Problem: determine the biaxial strain in the (110) plane that gives GeO2 (Fd-3m) a density of 2.788 g/cm³ ± 0.006 g/cm³. Method: PET-OMat-S, as run in UPET. Calculations are available only at the following settings: -2, -1, 0, +1 and +2 %.

The first run, at 0 %, gives 2.728 g/cm³. So far the value is too low. It is known that stretching a crystal usually lowers its density. The search therefore moves to -1 %, with the result 2.756 g/cm³. From a linear estimate based on the last two runs, the target should be reached at roughly -2.1 %. The nearest available setting is -2 %, so the next run is made there. It gives 2.784 g/cm³. With 2.784 g/cm³ at -2 %, the target of 2.788 g/cm³ is met. In all, three runs were made.